This search looks among 13 crystals of space group P4/mmm for one with a maximum zone-centre phonon frequency without LO shift of 246.82 cm⁻¹, within 20.00 cm⁻¹. Candidates are calculated one by one with PET-MAD-S 1.6 in UPET. For each candidate, the known mean atomic mass is shown in the table.

```
candidate   mean atomic mass (u)
HfTi3C4                    46.27
La2MgTlAg4                117.25
K2SnPbH6                   41.02
Li4PbSe2I2                 71.86
HgSnPb2Te4                155.51
ScGaN2                     35.67
CsAgClF                    73.81
MgCdS2                     50.21
Sr2BiH                     96.31
BaSrZr2O6                  50.34
HfNbGe2                   104.16
ZrTaC2                     74.05
TaNbGe2                   104.78
```

Among crystals of space group P4/mmm, a higher mean atomic mass mostly goes with a lower maximum zone-centre phonon frequency without LO shift. This follows from earlier results and guides the search.

Sr2BiH is the first candidate. It gives 707.51 cm⁻¹. Too high. A crystal with a higher mean atomic mass is next. HgSnPb2Te4 has 155.51 u and gives 114.88 cm⁻¹. The value falls short of the target. La2MgTlAg4, whose mean atomic mass is lower at 117.25 u, is calculated next. It gives 165.91 cm⁻¹. This is too low, so the next candidate has a lower mean atomic mass: TaNbGe2, with 104.78 u. It gives 262.14 cm⁻¹. This is the crystal we were looking for. No more candidates are needed.